Matching a set electron affinity among films with (110) faces

Target: an electron affinity of 4.09 eV, within 0.10 eV, among 14 films with (110) faces. Calculations run one candidate at a time, with RPBE in GPAW 26.7.0. Relaxation was done separately, with PBE, ahead of these calculations.

Band gap of each candidate, from earlier calculations:

```
candidate      crystal structure                     film  band gap (eV)
CsKF2(110)                P4/mmm                    5.8 Å           4.13
SiCO4(110)                C222_1                   13.5 Å           3.13
Mg5Zn2O7(110)                  –  10 Å, Zn at the surface           1.20
Si(110)                     Ia-3         11.8 Å, H-capped           0.19
AlCuTe2(110)               I-42d                   10.8 Å           0.99
SnPbTe2(110)              P4/mmm                   16.2 Å           0.37
SiSn(110)            zinc blende          4.3 Å, H-capped           2.07
ZrTiO4(110)               Pmc2_1                    3.6 Å           3.54
BN(110)              zinc blende                    6.4 Å           2.27
HgSe(110)            zinc blende                    8.9 Å           0.71
SiC(110)             zinc blende          4.7 Å, H-capped           2.85
ZnS(110)             zinc blende                    3.8 Å           3.15
Ga2AsP(110)               Pmc2_1                    6.9 Å           1.48
BeS(110)             zinc blende                    8.6 Å           4.74
```

Earlier results for films with (110) faces show that those with a larger band gap mostly have a smaller electron affinity. This guides the choice. CsKF2(110) is calculated first and gives 0.88 eV. That is below the target, so the next candidate should have a smaller band gap: Si(110), whose band gap is 0.19 eV. It gives 4.12 eV. The search ends here, with this crystal as the answer.